**Screening crystals that contain palladium for a specified maximum atomic spin moment**

The aim is to find, among 12 crystals that contain palladium, one with a maximum atomic spin moment of 0.8 μB, within 0.1 μB. Candidates are calculated one by one with PW91 in SIESTA. Candidates and their density of states near the Fermi level, from prior calculations:

```
candidate     structure  DOS within 0.2 eV of the Fermi level (states/eV per atom)
MnNiPdPt           Pmmm                                                       0.87
FePd               R-3m                                                       0.93
NiPd               R-3m                                                       1.62
MnCoPdPt5          Pmm2                                                       1.18
MnCoNi5Pd          Pmm2                                                       1.22
MnCoCu5Pd          Pmm2                                                       0.62
CoPd               R-3m                                                       1.15
MnPd               R-3m                                                       0.70
Ni3Pd              Cmmm                                                       1.67
FePd          CsCl type                                                       1.41
Fe2Co2NiPd3        P2/m                                                       0.90
MnPd3        Cu3Au type                                                       0.92
```

The choice follows a trend seen in earlier results for crystals that contain palladium: where the density of states near the Fermi level is higher, the maximum atomic spin moment is mostly smaller. The first candidate is MnNiPdPt, with a calculated maximum atomic spin moment of 3.9 μB. The result exceeds the target. Next is a crystal with a higher density of states near the Fermi level, Ni3Pd (1.67 states/eV per atom), which gives 0.7 μB. This crystal meets the criterion, so no further candidates are checked.